Among 9 crystals of space group P-4m2, we look for a band gap of 1.49 eV with a tolerance of 0.06 eV. The band gap of each candidate is calculated with LDA in Quantum ESPRESSO, one at a time. The structures used here are not relaxed with the same method. They were relaxed earlier with r2SCAN. For every candidate, the mean atomic mass is already known. It is listed in the table below.

```json
[
  {"candidate": "SiGe2Pb", "mean atomic mass (u)": 95.1},
  {"candidate": "Sr3Zr3In2C2", "mean atomic mass (u)": 79.0},
  {"candidate": "RbTiCuN2", "mean atomic mass (u)": 45.0},
  {"candidate": "HfSiGe2", "mean atomic mass (u)": 88.0},
  {"candidate": "GaAlAs2", "mean atomic mass (u)": 61.6},
  {"candidate": "ZrHfO4", "mean atomic mass (u)": 55.6},
  {"candidate": "AlInP2", "mean atomic mass (u)": 50.9},
  {"candidate": "Al5GaSb6", "mean atomic mass (u)": 77.9},
  {"candidate": "RhIrMo6", "mean atomic mass (u)": 108.9}
]
```

For crystals of space group P-4m2, earlier results give a useful rule: when the mean atomic mass is higher, the band gap is mostly smaller. The choice below follows this rule.

Starting with RhIrMo6, we obtain 0.00 eV. The value is short of the target, so a crystal with a lower mean atomic mass comes next. For HfSiGe2, with 88.0 u, the result is 0.00 eV. The result is below the target. The next choice is a crystal with a lower mean atomic mass: GaAlAs2, at 61.6 u. It gives 0.87 eV. To raise the result, we choose a lower mean atomic mass. The candidate AlInP2 (50.9 u) gives 1.48 eV. This crystal meets the target of 1.49 eV within the tolerance. The search ends here, after four runs.